## The share of Be replaced by Cd required for a target lattice parameter a in BeSe (zinc blende)

We sought the share of Be replaced by Cd at which the lattice parameter a of BeSe (zinc blende) reaches 6.1080 Å within 0.0500 Å, using PBEsol calculations in VASP. Calculations are available only at the following settings: 0, 25, 75 and 100 %.

The first setting, 25 %, gives a value of 5.3869 Å. As the result lies below the target and a single run does not indicate which way to proceed, we tried 75 %, which gives 5.8420 Å.

Since the last step was in the correct direction but insufficient, we continued to 100 %, which gives 6.0905 Å. The tolerance is thus satisfied, and the search terminates after three runs.

The calculations described above are listed in the following table in the order in which they were performed.

| share replaced (%) | a (Å) |
|---|---|
| 25 | 5.3869 |
| 75 | 5.8420 |
| 100 | 6.0905 |